Going through films that contain tantalum to match a work function

The goal is to find, among 14 films that contain tantalum, one with a work function of 4.62 eV to within 0.04 eV. We compute the work function candidate by candidate, using r2SCAN in VASP.

From earlier calculations we already know the mean nearest-neighbour distance of each candidate:

```
candidate	crystal structure	film	mean nearest-neighbour distance (Å)
Zr2TaC3(10-10)	P-3m1	8.4 Å	2.1651
TiTaSi2(11-20)	R-3m	5.4 Å	2.4932
TaAg(001)	P4/nmm	18.1 Å	2.7955
TaNbAsP(010)	Imm2	5.1 Å	2.4909
Ta2WMo2(010)	Fmmm	4.6 Å	2.6188
TaNb2CN2(110)	I4mm	8.8 Å	2.1393
TaWMoSi6(100)	Fmm2	9.1 Å	2.5557
ZrTa2C3(001)	I4/mmm	6.8 Å	2.1998
TaPt3(100)	Pmmn	6.8 Å	2.6970
Ta2MoCN2(010)	Amm2	4.5 Å	1.9770
TaNbCN(11-20)	P3m1	9.0 Å	2.1225
Ta2CN(11-20)	P3m1	8.1 Å	2.0082
TaW(110)	Cmme	7.9 Å	2.6401
Ta2NbP3(10-10)	P-62m	9.9 Å	2.4906
```

Going by earlier results for films that contain tantalum, those whose mean nearest-neighbour distance is larger mostly have a work function that is larger. That steers the next pick. Starting with TaWMoSi6(100), we get a work function of 4.17 eV. The result lies below the target. The next candidate therefore has a larger mean nearest-neighbour distance, namely TaAg(001) at 2.7955 Å, and gives 4.66 eV. This is the crystal that meets 4.62 eV, and we stop.